At which thickness of a film with (100) faces does the band gap of Ca2SnO4 (Pbam) come to 1.67 eV, within 0.01 eV? This is determined from PBEsol calculations carried out in the unnamed code. Only the settings 5.7, 8.6, 11.5 and 14.3 Å are accessible to the calculations.

The initial run is made at 14.3 Å and yields 1.85 eV.

The search began at an extreme of the available settings. The value obtained there was too high, which leaves only settings on one side. Of these, 11.5 Å is taken next and gives 1.84 eV.

The value moved towards the target but not far enough. Continuing in the same direction, the run at 5.7 Å gives 1.67 eV.

The target, 1.67 eV, is thus reached within the tolerance after three runs.